# Finding the share of Mg replaced by Au that gives Mg5ZnO6 (C2/m) a chosen distance to the site's neighbours

Runs with PBEsol in VASP 6.6.1 are used to find the share of Mg replaced by Au that brings the distance to the site's neighbours of Mg5ZnO6 (C2/m) to 2.32 Å, within 0.01 Å. Calculations are available only at 0, 6.67, 10 and 20 %.

The first run, at 10 %, gives 2.28 Å.
The value is too low. With one run the direction is unknown, so a second is made at 20 %, giving 2.32 Å.
That lies close enough to the target of 2.32 Å, and the search stops here.